**Searching crystals of space group P6/mmm for a target volume per atom**

We search 12 crystals of space group P6/mmm for a volume per atom of 19.3 Å³ within 0.8 Å³, running PBE in VASP for one candidate after another.

The candidates and their known mean atomic masses are listed here.

```
candidate  mean atomic mass (u)
K2ZrO2                       40
Ti3Pb2O2                     84
Si3Sb2Te                     76
Sc3Hf2N                      84
ScB2P3                       27
MgWH5                        30
ScSiS4                       34
Hf4C                        145
RbHoBr4                      95
Sc3B2P                       31
Ga2PtS4                      66
CdBiO4                       64
```

Previous results for crystals of space group P6/mmm show mean atomic mass and volume per atom rising together in most cases, with a higher mean atomic mass usually paired with a larger volume per atom. This guides the selection. For ScB2P3, the first candidate, the calculated volume per atom is 12.5 Å³. The value falls short. CdBiO4, with a higher mean atomic mass of 64 u, is tried next and gives 12.6 Å³. That is too low, so a crystal with a higher mean atomic mass comes next: RbHoBr4, with a mean atomic mass of 95 u. It gives 32.2 Å³. From a linear estimate, the target lies at a mean atomic mass of about 75 u. Among the candidates left, Si3Sb2Te is closest with 76 u, giving 22.7 Å³. A straight line through the two latest results suggests a mean atomic mass of about 69 u. The next run is for Ga2PtS4, at 66 u, and gives 19.1 Å³. This crystal meets the target of 19.3 Å³ within tolerance, so the search stops.